Among 13 crystals that contain lithium, the one with an elastic constant C11 of 225.08 GPa, within 8.00 GPa, was sought. The elastic constant C11 was calculated for one candidate at a time with SevenNet-0 in SevenNet 0.13.0. The formation energy of each candidate, as known from earlier calculations, is listed in the following table.

| candidate | structure | formation energy (eV/atom) |
|---|---|---|
| LiErAg2 | P4/mmm | -0.2268 |
| LiIr2Si | Heusler | -0.6682 |
| Li2Zn2PN | R3m | -0.3165 |
| LiGa2Co | Heusler | -0.3135 |
| Li6GaIn5 | P3m1 | -0.2743 |
| Cs2LiLaI6 | Fm-3m | -1.6305 |
| LiGa2AgO4 | P3m1 | -1.4209 |
| LiTi2InO6 | R3 | -2.5867 |
| LiInSn2O6 | R3 | -1.7241 |
| Li2CdSi | Heusler | -0.1372 |
| Li2Mg2PN | R3m | -0.6119 |
| LiSbSe2 | R-3m | -0.6424 |
| Li2Ta3NbAg2O12 | R3 | -2.3072 |

The selection was guided by earlier results for crystals that contain lithium, in which a higher formation energy is mostly accompanied by a lower elastic constant C11.

The search was begun with LiErAg2, for which 78.93 GPa was obtained. Too low a result led to the choice of a crystal with a lower formation energy, namely LiInSn2O6 (-1.7241 eV/atom), which yielded 214.41 GPa. A crystal with a lower formation energy was needed after this low value, and Li2Ta3NbAg2O12, at -2.3072 eV/atom, was calculated, giving 170.16 GPa. Contrary to expectation, the result for Li2Ta3NbAg2O12 lies further from the target, so the formation energy alone is not decisive. Further candidates were then calculated. As the value fell short of the target, LiTi2InO6, whose formation energy is lower at -2.5867 eV/atom, was calculated next and gave 228.92 GPa. This crystal is thus the one that was looked for, and no further candidates were calculated.